Calculations with PET-MAD-S 1.6 in UPET 0.3.1 are run on 10 crystals that contain molybdenum, one after the other, until one has a Debye temperature of 235.04 K within 20.00 K.

For each candidate, the volume per atom from earlier calculations is shown in the table.

| candidate | volume per atom (Å³) |
|---|---|
| W3Mo2Si10 (Fmmm) | 13.3 |
| VMo3N4 (P2/m) | 9.7 |
| RuMoGe (P-6m2) | 14.6 |
| Ta3Mo (Fm-3m) | 17.4 |
| AlRu2Mo (Heusler) | 14.2 |
| WMo6 (Fmmm) | 15.8 |
| Nb3Mo (Fm-3m) | 17.5 |
| WMoB4 (P-6m2) | 9.1 |
| WMoSi4 (Cmmm) | 13.3 |
| NbWMo2 (Cmm2) | 16.3 |

Earlier results for crystals that contain molybdenum show that those with a larger volume per atom mostly have a lower Debye temperature. This guides the choice.

The first candidate is WMo6. Its Debye temperature comes out at 399.01 K. The result exceeds the target. We move to Nb3Mo, with a larger volume per atom of 17.5 Å³, and get 236.90 K. This crystal matches the target. No further candidates are needed.